I searched 11 crystals of space group Fm-3m for a formation energy of -1.629 eV/atom within 0.100 eV/atom. The formation energy of each candidate was computed individually with PBEsol in the unnamed plane-wave code.

Below, each candidate is listed with its mean atomic mass, which is already known.

```
candidate  mean atomic mass (u)
AlFeBi2O6                    60
InPt7                       185
La2TiMnO6                    48
SrCaHf2O6                    58
Rb2OsBr6                     93
MnFeNi6                      58
Ba2LiRuO6                    48
Sr2NbAlO6                    39
Pr2TiCdO6                    54
Cs2LiLaF6                    53
K2TaVO6                      41
```

Earlier results show a tendency among crystals of space group Fm-3m: a higher mean atomic mass mostly goes with a higher formation energy. This served as a guide for the choice.

A first calculation for Ba2LiRuO6 gave -2.002 eV/atom.

As the result was below the target, the next candidate needed a higher mean atomic mass. AlFeBi2O6, with 60 u, gave -1.592 eV/atom.

With this result inside the tolerance, this crystal is the one sought, found after two runs.